# The share of Cd replaced by Zn at which Cd4Te2SeS (Amm2) attains a prescribed formation energy

We determine the share of Cd replaced by Zn for which the formation energy of Cd4Te2SeS (Amm2) comes to -0.49 eV/atom, within 0.01 eV/atom, by a sequence of calculations with PBEsol in CP2K 2026.2. At settings other than 0, 25, 50, 75 and 100 %, no runs could be done.

The calculation at 25 % serves as a starting point and gives -0.46 eV/atom.

This value is too high. Since a single run does not indicate in which direction to proceed, a second run is made at 0 %. It gives -0.45 eV/atom.

Drawing a straight line through the two most recent results gives an estimate of about 100 %. At the nearest available setting, 100 %, the value is -0.51 eV/atom.

By a linear estimate based on the last two runs, the target lies at about 67 %. The next run is therefore at 75 %, with the result -0.49 eV/atom.

This lies within the tolerance, and the search ends after four runs.

The runs described above are listed below in the order in which they were carried out.

```json
[
  {"share replaced (%)": 25, "formation energy (eV/atom)": -0.46},
  {"share replaced (%)": 0, "formation energy (eV/atom)": -0.45},
  {"share replaced (%)": 100, "formation energy (eV/atom)": -0.51},
  {"share replaced (%)": 75, "formation energy (eV/atom)": -0.49}
]
```